### Value of the share of Sb replaced by P for a chosen shear modulus in GaSb (zinc blende)

The shear modulus of GaSb (zinc blende) should reach 50 GPa, within 1 GPa. The share of Sb replaced by P needed for this is found from PET-OMat-S calculations in UPET. Calculations are available only at the following settings: 0, 25, 50, 75 and 100 %.

The first run, at 25 %, gives 31 GPa. The result lies below the target, and one run cannot show which way to move. The run at 50 % gives 36 GPa. The change was in the right direction but too small. Going on to 100 % gives 50 GPa. With this value inside the tolerance, the search is complete after three runs.

The runs appear in the table below in the order in which they were carried out.

```
share replaced (%)  shear modulus (GPa)
25                                   31
50                                   36
100                                  50
```